Determination of the biaxial strain in the (0001) plane at which TaWSe4 (P-6m2) attains a specified mean nearest-neighbour distance

The task is to find the biaxial strain in the (0001) plane at which TaWSe4 (P-6m2) has a mean nearest-neighbour distance of 2.5707 Å, to within 0.0005 Å. The answer is sought through PBE+D3(BJ) calculations in GPAW. Only the settings 0, +0.5, +1 and +1.5 % may be used for the runs.

The first calculation, at 0 %, yields 2.5639 Å.
The search has so far produced a value that is too low. Because stretching a crystal usually moves its atoms apart, it proceeds to +1 %, where the result is 2.5707 Å.
The result meets the target within the tolerance, and the search stops here, after two runs.